There are 14 crystals of space group P2_1/c to choose from. We want one with a band gap of 0.901 eV, give or take 0.200 eV. Each candidate is calculated in turn with PBEsol in the unnamed code.

The volume per atom of every candidate is already known from earlier calculations. Here they are.

| candidate | volume per atom (Å³) |
|---|---|
| AlWO4 | 10.111 |
| NiPtAs4 | 16.703 |
| HfSe2 | 22.341 |
| RuAsS | 15.908 |
| HfS2 | 19.493 |
| HfO2 | 11.424 |
| HgP4 | 20.833 |
| TiSnPb2O6 | 12.713 |
| LaScAl2O6 | 12.232 |
| MgSc2GeO6 | 9.956 |
| Sb2Se5 | 28.657 |
| CaMgO4 | 11.026 |
| Na2PdF4 | 13.907 |
| BeInN | 13.152 |

Earlier results give a useful hint, at least for crystals of space group P2_1/c. The volumes per atom and band gaps mostly move in opposite directions. So a candidate with a larger volume per atom likely has a smaller band gap.

1. The first candidate is TiSnPb2O6. Its band gap comes out at 1.526 eV.
2. Too high. Na2PdF4 has a larger volume per atom, namely 13.907 Å³, so it comes next. It gives 1.196 eV.
3. A straight line through the last two results puts the target at a volume per atom of about 14.974 Å³. Of the crystals left, RuAsS comes closest, at 15.908 Å³. It gives 0.987 eV.

The result is within the tolerance of the target value. This crystal is the answer.